We search 11 films with (10-11) faces for an electron affinity of 4.75 eV, within 0.09 eV, calculating one candidate at a time with PBEsol in GPAW 26.7.0.

The following table gives each candidate with its mean nearest-neighbour distance, taken from earlier calculations.

| candidate | crystal structure | film | mean nearest-neighbour distance (Å) |
|---|---|---|---|
| Al2S3(10-11) | R-3c | 5.0 Å | 2.2440 |
| CaCd2Sb2(10-11) | P-3m1 | 7.1 Å | 2.8426 |
| BaGe3(10-11) | P6_3/mmc | 3.8 Å | 2.7172 |
| Ga2Se3(10-11) | R-3c | 8.0 Å | 2.4769 |
| AlCoO3(10-11) | R-3 | 7.9 Å | 1.8163 |
| TiO2(10-11) | P6_222 | 3.9 Å | 1.8680 |
| La2O3(10-11) | P-3m1 | 11.8 Å | 2.2788 |
| B6As(10-11) | R-3m | 9.7 Å | 1.7684 |
| BaCd2Sb2(10-11) | P-3m1 | 3.7 Å | 2.9177 |
| Y2TeO6(10-11) | R-3 | 14.7 Å | 1.9687 |
| MgGeO3(10-11) | R-3 | 8.2 Å | 1.8672 |

Earlier results for films with (10-11) faces show that those with a larger mean nearest-neighbour distance mostly have a smaller electron affinity. This trend guides the choice of candidates.

For the first candidate, Al2S3(10-11), the electron affinity comes out as 4.26 eV. This lies below the target. With its smaller mean nearest-neighbour distance of 1.9687 Å, Y2TeO6(10-11) is calculated next and gives 3.13 eV. Contrary to the rule of thumb, Y2TeO6(10-11) lies further from the target. The mean nearest-neighbour distance alone does not decide the result, and the search goes on. Being below the target, this calls for a smaller mean nearest-neighbour distance. B6As(10-11), at 1.7684 Å, gives 5.29 eV. A straight line through the last two results puts the target at a mean nearest-neighbour distance of about 1.8185 Å. Of the remaining candidates, AlCoO3(10-11) comes nearest (1.8163 Å) and gives 5.74 eV. The result for AlCoO3(10-11) moved away from the target, against the rule of thumb, so the mean nearest-neighbour distance is not all that counts. The search continues. Being above the target, this calls for a larger mean nearest-neighbour distance. TiO2(10-11), at 1.8680 Å, gives 4.78 eV. This crystal meets the target of 4.75 eV within the tolerance, and the search stops.